## Target minimum direct gap of WMoSe4 (single layer) via control of strain along the line at right angles to a shortest lattice vector under uniaxial stress

The question is at which strain along the line at right angles to a shortest lattice vector under uniaxial stress the minimum direct gap of WMoSe4 (single layer) equals 1.894 eV, to within 0.005 eV. It is answered by HSEsol calculations carried out in VASP. Prior to these calculations, all structures were relaxed with PBE. Runs are available only at the following settings: 0, +0.75, +1.5 and +2.25 %.

The first run is made at +1.5 % and gives 1.922 eV. Since the value exceeds the target and a single point gives no slope, a run at +2.25 % follows. Result: 1.891 eV. This meets the target: at +2.25 % the value is 1.891 eV. The search used two runs. Interpolating between the calculated points, 1.894 eV corresponds to a setting of about +2.177 %.